For AlN (zinc blende), we look for the biaxial strain in the (110) plane that gives a strain normal to the plane of -0.8 %, to within 0.2 %. Each run is an MEAM calculation in LAMMPS. Only the settings -1.6, -0.8, +0.8 and +1.6 % are open to calculation, and no values in between can be tried.

We begin at -1.6 % and obtain 2.1 %.

So far the value is too high. Physics gives a clear hint here: a crystal that is stretched in a plane usually gets thinner across it. Following that hint, we move to +0.8 % and obtain -0.8 %. This meets the tolerance, and no further runs are needed.